The biaxial strain in the (100) plane at which the strain normal to the plane of Tl5Te3 (I4/mcm) reaches 0.82 %, within 0.20 %, was sought by calculations at the PBEsol level with VASP. For this search, computations are limited to the settings -2, -1, +1 and +2 %.

At +1 %, a value of −0.80 % was obtained in the first run. A value that is too low has been obtained up to this point. Since a crystal that is stretched in a plane usually gets thinner across it, the setting −2 % is selected next, and the result is 1.70 %. A linear estimate from the two most recent runs gives about −0.9 %. Since −1 % is the nearest available setting, it was used. The result was 0.82 %. The search was concluded at −1 %, where 0.82 % meets the target of 0.82 %. Altogether, three runs were needed.

A record of the runs, in the order in which they were made, is given below.

| strain (%) | normal strain (%) |
|---|---|
| 1 | −0.80 |
| −2 | 1.70 |
| −1 | 0.82 |